# Worked example: a target c-axis phonon-limited resistivity at 300 K among crystals that contain titanium

Problem: 9 crystals that contain titanium are candidates for a c-axis phonon-limited resistivity at 300 K of 33.2 μΩ cm, within 2.0 μΩ cm. We calculate them one by one with PBEsol in the unnamed code.

Below, Fermi velocity for each candidate, taken from earlier calculations.

| candidate | structure | mean Fermi velocity (×10⁵ m/s) |
|---|---|---|
| TiTaRe2 | P4mm | 5.546 |
| TiTaB2 | P4/mmm | 7.054 |
| TiMo2 | CdI2 type | 3.995 |
| TiCd | P4/nmm | 3.581 |
| TiTaMo2 | P4mm | 4.527 |
| TiAlMo2 | P4/mmm | 3.891 |
| TiNbB | P3m1 | 2.679 |
| TiNbN | P3m1 | 2.863 |
| Zr2TiIn | P4/mmm | 2.935 |

Earlier results for crystals that contain titanium show that a higher Fermi velocity mostly goes with a lower c-axis phonon-limited resistivity at 300 K. This guides the choice.

Calculating TiTaMo2 first yields a c-axis phonon-limited resistivity at 300 K of 18.7 μΩ cm. Since the value is too low, TiCd follows, its Fermi velocity being lower at 3.581 ×10⁵ m/s. It yields 25.8 μΩ cm. To bring the value up, we choose a lower Fermi velocity. Zr2TiIn has 2.935 ×10⁵ m/s and gives 59.5 μΩ cm. Solution. To reach 33.2 μΩ cm, the wanted crystal would need a Fermi velocity between 2.935 ×10⁵ m/s and 3.581 ×10⁵ m/s, as follows from the results and the search rule. No untried candidate falls in this interval, and the search closes here. The closest value obtained was 25.8 μΩ cm, for TiCd.